The question here is which of 12 films with (110) faces has an ionisation energy of 8.38 eV, within 0.20 eV. The ionisation energy is calculated one candidate at a time with HSEsol in VASP 6.6.1. The crystal structures used here had been relaxed beforehand with r2SCAN.

The table below gives the band gap of the candidates, as obtained in earlier calculations.

| candidate | crystal structure | film | band gap (eV) |
|---|---|---|---|
| Ga2GeS(110) | I-42d | 15.8 Å | 1.518 |
| BiVO4(110) | I4_1/amd | 7.7 Å | 3.333 |
| Ta2O5(110) | C2/c | 9.1 Å | 4.412 |
| CdSiBi2(110) | I-42d | 6.9 Å | 0.271 |
| GaCuS2(110) | I-42d | 7.5 Å | 2.626 |
| SiGe(110) | zinc blende | 3.9 Å, H-capped | 2.852 |
| Hf2InPt2Sb(110) | I-42d | 4.5 Å | 0.285 |
| PbO2(110) | rutile | 10.6 Å | 0.646 |
| CuI(110) | zinc blende | 19.0 Å | 2.727 |
| InCuSe2(110) | I-42d | 4.1 Å | 2.230 |
| HfSi2C3(110) | Cmc2_1 | 14.9 Å | 1.039 |
| ZnSnSb2(110) | I-42d | 6.7 Å | 0.251 |

Among films with (110) faces, a larger band gap has mostly gone together with a higher ionisation energy in earlier results. The search uses this as a guide.

The search begins with CuI(110). Its calculated ionisation energy is 5.68 eV. That is below the target, so we choose BiVO4(110), whose band gap of 3.333 eV is larger. It gives 8.38 eV. The search is complete after two runs, with this crystal as the result.